Searching crystals of space group Immm for the desired isotopically pure lattice thermal conductivity at 300 K

The aim here is to find which of 9 crystals of space group Immm has an isotopically pure lattice thermal conductivity at 300 K of 1.8 W/(m K) within 0.3 W/(m K), calculating the isotopically pure lattice thermal conductivity at 300 K with PET-OMAD-S in UPET for one candidate at a time.

The candidates are listed below together with their mean atomic mass, known in advance.

```
candidate	mean atomic mass (u)
Mg3Zn2O5	28.4
K2PdSe2	68.5
K2PtS2	67.5
ZrTiGe2O8	34.4
ZrHf2TiO8	52.0
Mg3Cd2O5	37.8
ZrTiSi2O8	26.9
Cs2PtS2	105.0
K2PdS2	49.7
```

Earlier results for crystals of space group Immm show that those with a higher mean atomic mass mostly have a lower isotopically pure lattice thermal conductivity at 300 K, and this guided the choice of candidates.

The search begins with ZrTiSi2O8, which gives an isotopically pure lattice thermal conductivity at 300 K of 9.1 W/(m K). Being too high, the result leads to K2PdSe2, a candidate with a higher mean atomic mass of 68.5 u. Its calculation gives 2.0 W/(m K). The value is close enough to 1.8 W/(m K) to identify this crystal as the one sought, after two runs.